# Matching a set value of maximum zone-centre phonon frequency without LO shift in a screen of crystals that contain carbon

The search concerned 11 crystals that contain carbon. A maximum zone-centre phonon frequency without LO shift of 562.5 cm⁻¹, with a tolerance of 20.0 cm⁻¹, was to be found, and the candidates were calculated one at a time at the MACE-MPA-0 level with MACE. Values of mean nearest-neighbour distance from earlier calculations are collected below for all candidates.

```
candidate   structure  mean nearest-neighbour distance (Å)
Ta2Nb3CN4        P3m1                                2.226
In2CO           P-6m2                                2.275
TiTaNbC3         P3m1                                2.205
Al2Co6C        P4/mmm                                2.140
ZrSi2SnC2        Imm2                                2.083
Y2C2N4O          C2/c                                1.606
HfTiC            Cmmm                                2.179
InC          P6_3/mmc                                2.262
NbSi3Ge2C2       P3m1                                2.121
Ti2AsC           R-3m                                2.280
BPC2           P222_1                                1.708
```

For crystals that contain carbon, it was found earlier that the maximum zone-centre phonon frequency without LO shift is mostly lower where the mean nearest-neighbour distance is larger. This trend is used in selecting candidates. The search was started with BPC2. Its maximum zone-centre phonon frequency without LO shift was found to be 646.6 cm⁻¹. Since the last result was too high, a candidate with a larger mean nearest-neighbour distance was taken. For NbSi3Ge2C2 (2.121 Å), 768.1 cm⁻¹ was obtained. The result for NbSi3Ge2C2 moved away from the target, contrary to the rule of thumb. The mean nearest-neighbour distance is therefore not the only factor, and the search was continued. A result above the target was obtained, so TiTaNbC3 was selected, having a larger mean nearest-neighbour distance of 2.205 Å. The calculation gave 651.2 cm⁻¹. Drawing a straight line through the previous two results pointed to a mean nearest-neighbour distance of about 2.269 Å. Among those left, In2CO (2.275 Å) was closest. Its result was 309.8 cm⁻¹. A linear estimate from the last two results indicated a mean nearest-neighbour distance of about 2.223 Å. The nearest remaining candidate, Ta2Nb3CN4 (2.226 Å), yielded 555.8 cm⁻¹. This crystal meets the tolerance and is recorded as the result of the search, which required five runs.